### What pressure gives MgGeO3 (R-3) the mean nearest-neighbour distance we are after

To find the pressure at which MgGeO3 (R-3) has a mean nearest-neighbour distance of 1.8929 Å (within 0.0009 Å), I did a series of PBEsol runs with VASP 6.6.1. I should mention that I'm limited to 0, 1.5, 3 and 6 GPa, and runs at any other setting aren't possible.

Starting at 0 GPa, I obtained 1.9022 Å. Because pressure usually brings the atoms closer together, a value that is too high tells you which side of the range to search. I therefore went to 3 GPa and got 1.8932 Å. That falls within the tolerance, so no further runs were needed.